Which of the 15 crystals that contain arsenic reaches a density of 3.81 g/cm³, within 0.10 g/cm³, follows from calculations with SevenNet-0 in SevenNet 0.13.0, run for one candidate at a time.

The table below gives the known mean atomic mass for all candidates.

| candidate | mean atomic mass (u) |
|---|---|
| Sn4AsP3 (Pm-3m) | 80.34 |
| MnAs (NiAs type) | 64.93 |
| AlIn2As2P (I-4m2) | 72.91 |
| VAs (Pnma) | 62.93 |
| Ga5InSb3As3 (Cm) | 87.79 |
| Cs2CuAsCl6 (Fm-3m) | 61.70 |
| ZnSiAs2 (I-42d) | 60.83 |
| Al2Ga5Sb4As3 (R3m) | 79.60 |
| Al3In3SbAs3P2 (P31m) | 69.49 |
| ScBAs2 (Amm2) | 51.40 |
| Mn2Cu2SbAs (P2_1/m) | 72.27 |
| Al5GaAs6 (Pmm2) | 54.51 |
| Ta3Nb3As2P4 (Pmm2) | 91.28 |
| Al3In3Sb2As3P (P31m) | 77.06 |
| SbAs (R3m) | 98.34 |

In earlier results for crystals that contain arsenic, the density is mostly higher when the mean atomic mass is higher. The candidates are chosen with this in mind.

The search starts with Ga5InSb3As3, whose density comes out at 5.26 g/cm³.

Since the value lies above the target, the search picks AlIn2As2P, whose mean atomic mass of 72.91 u is lower. It gives 4.61 g/cm³.

A straight line through the last two results reaches the target at a mean atomic mass near 54.60 u. Nearest among those left is Al5GaAs6 (54.51 u), with a result of 3.84 g/cm³.

With this match, the search concludes after three runs.